Setting biaxial strain in the (110) plane for a target minimum direct gap in WO3 (ReO3 type)

The question is at which biaxial strain in the (110) plane the minimum direct gap of WO3 (ReO3 type) reaches 1.63 eV, within 0.01 eV. Calculations with LDA in GPAW answer it. Runs are available only at the following settings: -3, -2, -1 and 0 %.

Run one is at -3 %. It gives 1.39 eV. The opening run used the extreme setting at one end. Its value lay below the target. The remaining candidates all lie on one side of it. Of these, -2 % comes next. It yields 1.49 eV.

By a linear estimate, the target lies near -0.6 %. The next run uses -1 %, which is nearest. It gives 1.58 eV. Drawing a straight line through the last two results gives about -0.4 %. The closest setting available is 0 %. It yields 1.63 eV. The result matches the target of 1.63 eV within the tolerance. The search stops after four runs.